### A screen of films with (010) faces for a chosen electron affinity

Calculations with LAK in VASP, performed for one candidate at a time, were used to find which of 14 films with (010) faces has an electron affinity of 3.3 eV, within 0.1 eV. Structural relaxation had been carried out beforehand with PBEsol.

Below, the candidates are listed together with their band gap, taken from earlier calculations.

| candidate | crystal structure | film | band gap (eV) |
|---|---|---|---|
| Al2GaInSb4(010) | Cm | 6.6 Å | 0.2 |
| Ge2Sb2Te5(010) | Cm | 6.0 Å | 0.4 |
| AlGa2N3(010) | Immm | 8.3 Å | 1.7 |
| GeSnO4(010) | Cmmm | 13.1 Å | 1.6 |
| SrCl2(010) | – | 13 Å, Cl at the surface | 5.6 |
| PbF2(010) | Pnma | 7.7 Å | 4.9 |
| Al2GaSbP2(010) | – | 12 Å, Sb at the surface | 0.5 |
| ZrHfO4(010) | Pmmn | 3.6 Å | 4.2 |
| Ta2O5(010) | Cmmm | 6.5 Å | 2.6 |
| Nb2O5(010) | Pmmn | 19.3 Å | 1.6 |
| SnPb4Se5(010) | R-3m | 4.3 Å | 1.6 |
| RbHfAgTe3(010) | P2_1/m | 12.5 Å | 1.2 |
| AgPS3(010) | C2/m | 6.7 Å | 2.2 |
| Mg2SnO4(010) | Pbam | 14.7 Å | 3.9 |

In earlier results for films with (010) faces, those with a larger band gap were mostly found to have a smaller electron affinity, and the candidates were selected accordingly.

We began with Nb2O5(010), whose electron affinity comes out as 4.5 eV. Next, Mg2SnO4(010) was chosen for its larger band gap of 3.9 eV, since the previous value was too high. It yields 3.3 eV. No other candidates were needed, because this crystal meets the target of 3.3 eV within the tolerance.